**Matching a target band gap across crystals of space group C2/m that contain oxygen**

For 11 crystals of space group C2/m that contain oxygen, PBEsol calculations in VASP determine the band gap one crystal at a time until one matches 2.89 eV within 0.10 eV. Earlier calculations supply these values of the formation energy for the candidates:

\begin{tabular}{lr}
\hline
candidate & formation energy (eV/atom) \\
\hline
Li3Co2AuO6 & -1.2761 \\
Na5ReO6 & -1.7572 \\
Ni2CuO3 & -0.6224 \\
TiFeBi2O6 & -1.6787 \\
Nb8Ag2O21 & -2.4995 \\
Ce3SnO8 & -2.9966 \\
Lu2ScAlO6 & -3.4411 \\
Ca2Ti2MnO8 & -2.9386 \\
Mg2Si2GeO8 & -2.5562 \\
InAgO & -0.4234 \\
Hf2Zn2GeO8 & -2.4084 \\
\hline
\end{tabular}

In earlier results, crystals of space group C2/m that contain oxygen whose formation energy is higher mostly show a band gap that is smaller. The choice of candidates relies on this.

We start with Nb8Ag2O21, whose band gap comes out as 1.70 eV. The result falls short of the target. We pick Lu2ScAlO6, with a lower formation energy of −3.4411 eV/atom, and obtain 3.81 eV. A linear estimate from the last two results places the target near a formation energy of −3.0305 eV/atom. The closest remaining candidate is Ce3SnO8, at −2.9966 eV/atom, which yields 1.73 eV. The results so far and the search rule suggest that the wanted crystal should have a formation energy between −3.4411 eV/atom and −2.9966 eV/atom. No untried candidate falls in this range, so the search stops here. Across three runs, the closest value is 3.81 eV, for Lu2ScAlO6.